We look for the biaxial strain in the (001) plane that gives CoNi2RuSi8 (P2/m) a mean nearest-neighbour distance of 2.3576 Å, to within 0.0010 Å. Each run is a PET-OMat-S calculation in UPET 0.3.1. Each run must use one of the listed settings. These are -2.4, -1.2, 0, +1.2 and +2.4 %.

We start at 0 %. The result is 2.3433 Å. We know that stretching a crystal usually moves its atoms apart. The current value is too low. This points to +1.2 % as the next setting. The result is 2.3520 Å. The linear estimate from the last two runs is +2.0 %. Nearest to that is +2.4 %, which gives 2.3569 Å. Close enough. The target of 2.3576 Å is reached, and the search ends after three runs.